The task is to find the biaxial strain in the (001) plane at which the density of Sr2RuS2O2 (Imm2) reaches 4.861 g/cm³, within 0.010 g/cm³. SevenNet-l3i5 calculations in SevenNet provide the answer. The setup permits calculations at -1, 0, +1 and +2 % and at no other settings.

A first calculation at 0 % returns 4.787 g/cm³.

The current result is too low, and stretching a crystal usually lowers its density. The search therefore tries -1 % next and obtains 4.864 g/cm³.

The run at -1 % returns 4.864 g/cm³, which meets the target of 4.861 g/cm³. We stop after two runs.

Interpolating between the runs, exactly 4.861 g/cm³ would occur at about -0.96 %.